At what biaxial strain in the (001) plane does NaV4SbO12 (P-1) reach a minimum direct gap of 1.62 eV, to within 0.01 eV? I run WC calculations in GPAW to answer that. These values use structures that I first relax with PBEsol. The available runs cover 0, +1, +2 and +3 %, with nothing in between.

The first result, at 0 %, is 1.50 eV.

A value below the target came from the very first run, which used an extreme setting. Only the settings on the opposite side are left, and +1 % is tried next, giving 1.55 eV.

Going by a straight line through the last two points, the target lies at about +2.4 %. So I take +2 %, the nearest setting, which gives 1.58 eV.

Drawing a straight line through the last two results, I expect the target near +3.3 %. I run the nearest available setting, +3 %, and get 1.62 eV.

This meets the target 1.62 eV within the tolerance, so no further runs are needed.